PET-OMat-S calculations in UPET are used to find the share of In replaced by Ga at which InAs (zinc blende) has a mean nearest-neighbour distance of 2.4890 Å, to within 0.0090 Å. Calculations can be done at 0, 25, 50, 75 and 100 % only.

The first run, at 0 %, gives 2.6813 Å. First run at an extreme setting: the value is too high. All remaining settings lie on one side of it. Next is 25 %, with a result of 2.5827 Å. Drawing a straight line through the last two results gives about 49 %. 50 % is the nearest setting and yields 2.5568 Å.

Right direction, not far enough. Next at 75 %: 2.5270 Å. Continuing in the same direction to 100 % gives 2.4921 Å. This is within the tolerance, so the search ends.